Calculations with PBEsol in VASP serve to determine the biaxial strain in the (0001) plane at which Ga2In2AsP3 (R3m) reaches a mean nearest-neighbour distance of 2.448 Å, within 0.003 Å. Calculations can be carried out only at the following settings: -3, -1.5, 0, +1.5 and +3 %.

The search starts at 0 %, which gives 2.436 Å. Physically, stretching a crystal usually moves its atoms apart. The value so far being too low, the next run uses +3 % and produces 2.458 Å. Next, a linear estimate through the last two runs gives about +1.6 %, so the run is made at +1.5 %, the nearest available. It gives 2.447 Å. That result lies within the tolerance, so the search stops here after three runs.